For GaCuSe2 (I-42d), we seek the share of Se replaced by S that yields a mean nearest-neighbour distance of 2.43 Å to within 0.01 Å, by means of MS-B86bl calculations in VASP. Runs are available exclusively at 0, 25, 50, 75 and 100 %, and no intermediate settings were examined.

At 100 %, the first run returns 2.31 Å. The starting setting lay at the end of the available range and produced a value that was too low. Only settings on one side are thus admissible, and 75 %, tested next, gives 2.32 Å. The last step moved in the right direction but not far enough, so the next run is at 50 %, further along. It gives 2.33 Å. Although the last step approached the target, it fell short, so a run further on, at 0 %, is made. This yields 2.43 Å. As this matches 2.43 Å within the tolerance, the procedure is complete after four runs.

The runs described above are listed below in the order in which they were carried out.

```
share replaced (%)  mean nearest-neighbour distance (Å)
100                                                2.31
75                                                 2.32
50                                                 2.33
0                                                  2.43
```